Tuning the minimum direct gap of Li2TaNbO6 (C2) by strain along [001] under uniaxial stress

The question is at which strain along [001] under uniaxial stress the minimum direct gap of Li2TaNbO6 (C2) reaches 3.95 eV, to within 0.01 eV. We answer it by calculation with PBEsol in VASP. The calculations are limited to a fixed set of settings, namely 0, +1, +2 and +3 %, and no values in between are available.

Starting at 0 %, we find 3.82 eV.

The first run used a setting at one end of the available range, and its value came out too low. Only settings on one side remain, so the next run uses +2 %. It gives 3.96 eV.

This is within the tolerance, and the search is complete after two runs.

For exactly 3.95 eV, interpolation between the runs gives a setting of about +1.86 %.